## Target lattice parameter b of Cd4TeSe3 (Cm) and the corresponding share of Se replaced by S

The task is to find the share of Se replaced by S at which the lattice parameter b of Cd4TeSe3 (Cm) reaches 4.302 Å, to within 0.006 Å. Calculations with Stillinger-Weber in LAMMPS are used to answer it. For this study, calculations are possible at 0, 33.3, 66.7 and 100 % and at no other setting.

The initial run was made at 0 % and gave 4.346 Å. Because the first setting was at the edge of the range and its value was too high, the remaining settings all lie in one direction. 66.7 % follows and returns 4.256 Å. A straight line through the last two runs suggests 33 %. The nearest setting that can be used is 33.3 %, giving 4.301 Å. The target is met at 33.3 %, with 4.301 Å. The search took three runs.